# A step-by-step search among crystals that contain yttrium for a target volume per atom

The target is a volume per atom of 11.04 Å³, with a tolerance of 1.00 Å³. There are 12 crystals that contain yttrium to choose from. We calculate them one at a time, with PBE in VASP 6.6.1. Before starting, look at the mean atomic mass. The table gives it for all candidates.

| candidate | mean atomic mass (u) |
|---|---|
| YF7 (Fm-3m) | 28 |
| Y2Os (antifluorite) | 123 |
| Y3AlN4 (Fmm2) | 44 |
| Y5AlN6 (P4/mmm) | 46 |
| Y2W (Pnnm) | 121 |
| Y2As (R-3m) | 84 |
| YTe2F (P4/mmm) | 91 |
| CaYB2 (Cmmm) | 38 |
| YGe6 (Fm-3m) | 75 |
| YSi6 (R-3m) | 37 |
| Nd2Y2Cl (P6mm) | 100 |
| YAl3N4 (I-42m) | 28 |

Earlier results for crystals that contain yttrium show a trend. Those with a higher mean atomic mass mostly have a larger volume per atom. We use this to guide our choice.

1. First we calculate Y3AlN4. The result is 13.84 Å³.
2. The value lies above the target. The next candidate should have a lower mean atomic mass. YSi6 has 37 u, and it gives 17.05 Å³.
3. With YSi6, we got further from the target. The rule of thumb did not work here. Other things besides the mean atomic mass matter. The search goes on. With the value above the target, YF7 is tried next for its lower mean atomic mass of 28 u. The result is 10.70 Å³.

So this crystal matches the target of 11.04 Å³. We can stop the search now.